The question is at which pressure the volume per atom of AlB3N4 (P-6m2) reaches 9.48 Å³, within 0.06 Å³. Calculations with LDA in Quantum ESPRESSO answer it. No runs can be made at settings other than 0, 2, 4 and 6 GPa.

The first setting is 0 GPa. It yields 10.44 Å³. The current value is too high. It is known that pressure lowers the volume per atom. The next setting is chosen on that basis. The run uses 2 GPa. It gives 9.82 Å³.

A linear estimate from the last two runs gives about 3.1 GPa. The closest setting available is 4 GPa. The run there gives 9.45 Å³. The condition is fulfilled. No further runs are needed.